The task is to locate the pressure at which Te (P3_121) reaches a volume per atom of 30.90 Å³, with a tolerance of 0.20 Å³. Calculations were done with PBE+D3(BJ) in Quantum ESPRESSO. Only the following settings can be checked: 0, 1.5, 3, 4.5 and 6 GPa.

The first run, at 0 GPa, gives 31.95 Å³. At this stage the value is too high. Given that pressure lowers the volume per atom, 1.5 GPa is the setting to try. It returns 30.76 Å³. Since this is within tolerance, the search ends after two runs.